Target density of CdSe (zinc blende) and the pressure that yields it

Using LAMMPS with Stillinger-Weber, we locate the pressure at which CdSe (zinc blende) reaches a density of 5.7 g/cm³ to within 0.1 g/cm³. The available settings are limited to 0, 1.5, 3 and 4.5 GPa.

At 1.5 GPa, the first calculation yields 5.9 g/cm³. We know that pressure raises the density. As the present value is too high, the search continues with 0 GPa and obtains 5.7 g/cm³. This satisfies the tolerance, and the search concludes.